For KCl (rock salt), the biaxial strain in the plane normal to [111] is varied until the volume per atom comes within 0.03 Å³ of 30.77 Å³, with each setting calculated in the unnamed code at the PBEsol level. No setting other than 0, +1.25, +2.08 and +2.5 % can be used in a run.

At +2.5 %, a value of 31.10 Å³ is obtained in the first run. So far the result is too high. It is known that stretching a crystal usually gives it more volume. The search is therefore moved to +1.25 %, and 30.77 Å³ is obtained. The search therefore ends, the target of 30.77 Å³ having been reached within the tolerance after two runs.